We calculate the mean nearest-neighbour distance of W5MoN6 (P-6m2) with PET-OMAD-S in UPET 0.3.1 at several values of the pressure, and stop when it reaches 2.156 Å within 0.002 Å. At present the workflow accepts just the settings 0, 5, 10 and 20 GPa.

The first run, at 0 GPa, gives 2.175 Å. The last run leaves the value too high. It is known that pressure usually brings the atoms closer together. Accordingly, the next run takes 10 GPa, giving 2.157 Å. The value is close enough to 2.156 Å, so no further runs follow.